Calculations with MACE-MPA-0 in MACE were run to find the biaxial strain in the (0001) plane that brings the density of Y3TiO6 (P-62m) to 3.83 g/cm³, within 0.01 g/cm³. For this search, the permitted settings are 0, +0.75, +1.5 and +2.25 % and no others.

Starting at 0 %, the calculation yields 3.87 g/cm³. So far the value is too high. Since stretching a crystal usually lowers its density, the next setting lies on the side that corrects this, and +0.75 % gives 3.84 g/cm³. With this, the search is complete after two runs.